Which of 12 crystals that contain barium has a longitudinal speed of sound of 6.876 km/s within 0.100 km/s? Candidates calculated in turn with MACE-MPA-0 using MACE 0.3.16. Candidates with their volume per atom, as calculated before:

```
candidate     structure  volume per atom (Å³)
BaHfAl4           F-43m                  20.7
BaSrNb2O6         Fm-3m                  13.9
BaSrCuO3           Pmmn                  16.2
BaFeCoAs2         I-4m2                  19.8
BaSnSO2          P4/mmm                  18.6
BaTiAl2O6        P4/mmm                  10.7
Ba2RuBiO6         Fm-3m                  15.9
BaTeO4           I4_1/a                  18.0
BaSr2Ge3O9       P4/mmm                  11.8
BaSr3I4O2            Cm                  34.0
BaMg2P2           P-3m1                  25.0
Ba2SrHf2TiO9       Cmmm                  14.0
```

Previous results for crystals that contain barium: larger volume per atom, mostly lower longitudinal speed of sound. Used to order the candidates.

Start with BaHfAl4: 4.678 km/s. To bring the result up, BaTiAl2O6 is calculated next, with a smaller volume per atom of 10.7 Å³. It gives 7.311 km/s. Linear estimate puts the volume per atom at about 12.4 Å³, so BaSr2Ge3O9 (11.8 Å³) is next. It gives 7.008 km/s. Above target. The next candidate, Ba2SrHf2TiO9, has a larger volume per atom of 14.0 Å³ and returns 6.380 km/s. A line through the last two points gives volume per atom near 12.3 Å³. BaSrNb2O6, at 13.9 Å³, is nearest. Result 6.553 km/s. Search closed without a match. From the results so far and the rule guiding the search, the wanted crystal should have a volume per atom between 11.8 Å³ and 13.9 Å³. None of the untried candidates falls in that range. Closest result: BaSr2Ge3O9, at 7.008 km/s. Stopped after five runs.